For GaAlN2 (R3m), we look for the biaxial strain in the (0001) plane that brings the mean nearest-neighbour distance to 1.910 Å, within 0.001 Å. Each run uses LDA in CP2K. Here the calculations cover 0, +1, +2 and +3 % and no other settings.

Running first at 0 %, we get 1.889 Å.

Right now we are too low. Here the physics helps: stretching a crystal usually moves its atoms apart. That points us to +2 %, which gives 1.904 Å.

A straight line through the last two runs hits the target at about +2.8 %. The nearest setting we can use is +3 %, and it gives 1.910 Å.

That is within the tolerance, so we stop here after three runs.